The aim is to find, among 12 crystals of space group P3m1 that contain arsenic, one with a bulk modulus of 65 GPa, within 1 GPa. We calculate the bulk modulus for one candidate at a time with PET-OMat-S+D3(BJ) in UPET.

Earlier calculations have already provided the formation energy for all candidates. They are:

```
candidate	formation energy (eV/atom)
Ga5InBi3As3	-0.017
Al2GaSbAs2	-0.229
GaInAs2	-0.195
Al2GaSb2As	-0.148
In2SbAs	-0.078
Al2Ga4As3P3	-0.382
Ga4In2Sb3As3	-0.138
Al2SbAs	-0.193
Ga2SbAs	-0.152
CaMg2BiAs	-0.695
Be2AsI	-0.150
AlGa2In3As6	-0.215
```

Since earlier results for crystals of space group P3m1 that contain arsenic show a higher formation energy mostly going with a lower bulk modulus, the search follows that pattern when choosing candidates. The first candidate is In2SbAs, with a bulk modulus of 45 GPa. Too low. We move to a lower formation energy and try Al2Ga4As3P3 (−0.382 eV/atom), which gives 74 GPa. The last two results, joined by a straight line, point to a formation energy near −0.288 eV/atom. Of the remaining crystals, Al2GaSbAs2 fits best (−0.229 eV/atom). Its result is 62 GPa. We stopped here without finding a suitable crystal. Judging by the data collected and the rule that guided the choices, a formation energy from −0.382 eV/atom to −0.229 eV/atom is what's needed. None of the candidates not yet computed sits in that window. The best we got was 62 GPa, for Al2GaSbAs2.